At which pressure does Si5Ge3 (P-43m) reach a volume per atom of 20.90 Å³, within 0.02 Å³? We answer that by running r2SCAN calculations in the unnamed plane-wave code. We can only run it at 0, 0.5, 1, 1.5 and 2 GPa, so those are the settings to pick from.

Starting at 0 GPa, we get 21.01 Å³.

The value so far is too high, and we know that pressure lowers the volume per atom. That points us to 0.5 GPa, which gives 20.90 Å³.

That lands inside the tolerance around the target of 20.90 Å³, so we stop.